The question is which thickness of a film with (110) faces gives YAl (CsCl type) a density of states near the Fermi level of 0.53 states/eV per atom, to within 0.01 states/eV per atom, and it is answered by PBEsol calculations in GPAW. Calculations are available only at 7.6, 10.1, 12.6 and 15.1 Å, so the answer has to be chosen from among these settings.

Starting at 7.6 Å, the result is 1.10 states/eV per atom.

We started at one end of the available settings, and the value there is too high. Only the settings on the opposite side can help, so the next run uses 12.6 Å and yields 0.52 states/eV per atom.

The search is finished after two runs, since 0.52 states/eV per atom at 12.6 Å meets the target of 0.53 states/eV per atom.